Searching crystals that contain silicon for a wanted minimum direct gap

We search 13 crystals that contain silicon for a minimum direct gap of 0.58 eV, within 0.10 eV. Each candidate needs its own calculation. These use PBEsol in VASP 6.6.1. The structures used here come from an earlier relaxation with PBE. Each candidate comes with a known mean atomic mass. Here are the values.

| candidate | structure | mean atomic mass (u) |
|---|---|---|
| HfSi2SnO8 | Cmmm | 40 |
| Li2SiO3 | Cmc2_1 | 15 |
| Si2SnC3 | Cm | 35 |
| Si13Ge3 | Cm | 36 |
| SnSiO4 | I4_1/amd | 35 |
| Si2Sn | Imm2 | 58 |
| Ti3SiO8 | P2/m | 25 |
| SiGe | zinc blende | 50 |
| Si2GeSnO8 | Pm | 31 |
| Hf3Si3N8 | R-3m | 52 |
| ZrHfSiGeO8 | Cm | 42 |
| SiGe | Imm2 | 50 |
| Si2SnO6 | C2/c | 30 |

The choice is guided by earlier results for crystals that contain silicon. In those, the mean atomic mass and the minimum direct gap mostly move in opposite directions. A higher mean atomic mass therefore points to a smaller minimum direct gap. We start with SnSiO4. The result is 1.88 eV. The last result is too high. We therefore try SiGe (zinc blende), whose mean atomic mass of 50 u is higher. This gives 1.27 eV. This is too high. So we pick a crystal with a higher mean atomic mass: Si2Sn, with 58 u. It gives 0.59 eV. The result is close enough to the target. This crystal is the answer.